### Choosing the pressure that gives ZrHfO4 (Pmmn) its target density

Which pressure gives ZrHfO4 (Pmmn) a density of 8.647 g/cm³, within 0.010 g/cm³? Runs with PET-OMAD-S+D3(BJ) in UPET 0.3.1 settle this. Restrict the search to 0, 1.5, 3 and 4.5 GPa, since these are the only settings at which runs can be carried out.

Starting at 3 GPa, the calculation gives 8.714 g/cm³.

So far the result is too high, and pressure raises the density. This points to 1.5 GPa, where we obtain 8.649 g/cm³. The result agrees with the target of 8.647 g/cm³ within the tolerance, so no further runs are needed.